I search for the pressure that gives Ni3AgSn2Sb (Cm) a lattice parameter a of 11.90 Å (tolerance 0.03 Å), calculating with WC in SIESTA. The settings available to me are 0, 4, 8, 12 and 16 GPa, and no others.

The first setting I try is 16 GPa. Result: 11.55 Å. The last result is too low, and pressure usually shortens the lattice parameters. I therefore chose 12 GPa as the next setting. Result: 11.65 Å.

The step went the right way but fell short. At 8 GPa, further on, I get 11.76 Å. From a straight line through the last two runs the target should lie at about 2.9 GPa. At 4 GPa, the closest I can use, I get 11.90 Å. That is within the tolerance, so I stop here after four runs.